The task: find, among 11 films that contain tellurium, a crystal whose electron affinity is 3.35 eV, within 0.04 eV. Each candidate gets its own PBEsol calculation in GPAW.

The next table collects the band gap for each candidate, as found in earlier calculations.

```
candidate              crystal structure                    film  band gap (eV)
Ga2Cu2Te3Se(110)                       –  8 Å, Se at the surface           0.93
Sn2PbTe2Se(11-20)                   P3m1                   6.6 Å           0.33
InCuTeS(11-20)                       R3m                   8.4 Å           0.18
ZnBe3Cd2Te3Se3(10-10)               P31m                   6.1 Å           2.04
Cd5HgTe3Se3(010)                      Cm                  13.4 Å           0.83
LiTeH(110)                        Pmc2_1                   3.7 Å           3.18
YInTeSe(11-20)                       R3m                   4.2 Å           1.65
BaTe3(100)                       P-42_1m                  15.8 Å           0.89
CdTe(10-10)                       P3_121                   9.1 Å           0.60
HgTe(110)                    zinc blende                   4.6 Å           1.32
Cd5TeSe2S2(100)                     Imm2                   4.3 Å           2.00
```

For films that contain tellurium, earlier results link a larger band gap to a smaller electron affinity in most cases. We let this steer the search.

1. First we calculate LiTeH(110), which gives an electron affinity of 2.11 eV.
2. Since the value lies below the target, we move to a smaller band gap and take YInTeSe(11-20), at 1.65 eV. It yields 3.37 eV.

The result lies within the tolerance of the target, which makes this the crystal we seek.